# Finding the biaxial strain in the (001) plane for a set in-plane stress in YSc5InN7 (Cm)

Runs with PBEsol in Quantum ESPRESSO determine the biaxial strain in the (001) plane at which YSc5InN7 (Cm) has an in-plane stress of 7.604 GPa, within 0.800 GPa. Only the settings -2, -1, +1 and +2 % are available for this search.

At +1 %, the first calculation gives 4.035 GPa.

The value so far is too low. Since more stretching needs more tensile stress, the search moves to +2 %, which gives 7.600 GPa. With this result inside the tolerance, the search concludes after two runs.